At which biaxial strain in the (001) plane does the minimum direct gap of Si3CO8 (C2) come to 8.745 eV, within 0.009 eV? This was determined from PBE0@PBE calculations in GPAW. All calculations were performed on structures relaxed beforehand with PBEsol. Only the settings -1.5, -0.75, 0, +0.75 and +1.5 % are accessible in the present set of runs.

We started at 0 %, which gives 8.657 eV. To establish a direction after this too-low value, we calculated at +1.5 %, obtaining 8.558 eV. At -1.5 %, the setting closest to the linear estimate of -1.33 %, the result is 8.740 eV. The result agrees with the target of 8.745 eV within the tolerance, so the search stopped here.